Runs with PBE0@PBE in GPAW 26.7.0 are used to find the biaxial strain in its plane at which GaSe (single layer) reaches an ionisation energy of 6.54 eV. A deviation of up to 0.01 eV is accepted. All structures come from an earlier relaxation with r2SCAN. The settings available for runs are 0, +0.75, +1.5 and +2.25 %, and no others.

At 0 %, the first run yields 6.61 eV. The first run sat at the edge of the available settings. Its value came out too high. All remaining candidates lie on one side, and +0.75 % is next. It yields 6.57 eV. A linear estimate from the last two runs points to about +1.31 %. We run at +1.5 %, the closest setting available. The result is 6.54 eV. This result meets the target. The search stops after three runs.